**Searching among crystals that contain selenium for a wanted bulk modulus**

I tried to identify which of 12 crystals that contain selenium has a bulk modulus matching 52.6 GPa within 0.9 GPa. For this I ran PET-MAD-S 1.6 calculations in UPET 0.3.1, one candidate at a time.

The table below lists the mean nearest-neighbour distance of each candidate, taken from earlier calculations.

```
candidate       structure  mean nearest-neighbour distance (Å)
Mg3Zn3Se2S4          P3m1                               2.4045
Hf4Te3SeS4            R3m                               2.6402
Hg5TeSe4            I-4m2                               2.7052
Hg6SeS5              P3m1                               2.5790
ZnHgSe2            P6_3mc                               2.5142
Zn4Cd8Te4Se5S3         P1                               2.5389
TiZnSeC              Pmm2                               2.1302
Mg3Te2Se             Imm2                               2.6605
Cd2HgTe2Se           P3m1                               2.7493
Sn4Se7S               R3m                               2.6801
AlWSe4               C2/m                               2.4438
GeSnTeSe               Cm                               2.7804
```

Earlier results for crystals that contain selenium show that those with a larger mean nearest-neighbour distance mostly have a lower bulk modulus. I used this to guide my choice.

I began the search with TiZnSeC and obtained 93.8 GPa. To bring the result down, I went to Hg6SeS5, which has a larger mean nearest-neighbour distance (2.5790 Å). Its result was 52.3 GPa. So this is the crystal I was searching for, and I stopped at this point.